# Screening crystals of three elements by minimum direct gap

We want a crystal among 10 crystals of three elements whose minimum direct gap is 6.49 eV to within 0.09 eV. Each candidate is calculated separately with PBEsol in the unnamed plane-wave code. Earlier calculations give the formation energy of each candidate:

```
candidate  structure  formation energy (eV/atom)
AlAgO2          R-3m                      -2.019
Hf2TiO6         Immm                      -3.263
Al5SbAs4        Imm2                      -0.359
BeCd3S4        I-42m                      -0.736
LiSbSe2         R-3m                      -0.644
Zn4PbS5          R3m                      -0.685
Mg5Zn3O8         R3m                      -2.240
Ga7As6P          R3m                      -0.324
SiCO4          P-3m1                      -1.461
ThRb2F6        P-62m                      -3.601
```

Earlier calculations on crystals of three elements show formation energies and minimum direct gaps mostly moving in opposite directions: a higher formation energy tends to come with a smaller minimum direct gap. The search relies on this. Ga7As6P is calculated first and gives 0.56 eV. This is too low, so the next candidate has a lower formation energy: ThRb2F6, at -3.601 eV/atom. It gives 6.53 eV. This meets the target: ThRb2F6 gives 6.53 eV, found after two runs.